Our goal was a volume per atom of 31.926 Å³, within 0.010 Å³, for Bi2Te2Se (R-3m). The question was which strain along [1-100] under uniaxial stress gave this, and we found out by calculation with MACE-MPA-0+D3(BJ) in MACE 0.3.16. We restricted ourselves to -1.5, -0.75, 0, +0.75 and +1.5 %, because no calculations could be carried out at any other setting.

We began with a run at 0 %, which gave 32.072 Å³.

At this point the value was too high. We knew that stretching a crystal usually gives it more volume, so we chose -1.5 % as the next setting, on the side that this pointed to. It gave 31.933 Å³.

This met the target of 31.926 Å³ within the tolerance, so we stopped.